We want to find the pressure at which La3YAl4O12 (Im-3m) has a maximum zone-centre phonon frequency without LO shift of 797.93 cm⁻¹, with a tolerance of 3.00 cm⁻¹. To do this, we run PET-OMat-S calculations in UPET at several settings. The calculations can only be run at the following settings: 0, 3, 6 and 12 GPa.

A first run at 0 GPa returns 738.42 cm⁻¹.

With the starting setting at one extreme and its result too low, the remaining options all lay in one direction. Following that direction, 6 GPa was run next and gave 769.04 cm⁻¹.

Drawing a straight line through the last two results, we expect the target near 11.7 GPa. We take the closest setting we can, 12 GPa, and get 796.77 cm⁻¹.

That is close enough to the target of 797.93 cm⁻¹, and no further runs were needed. In total the search took three runs.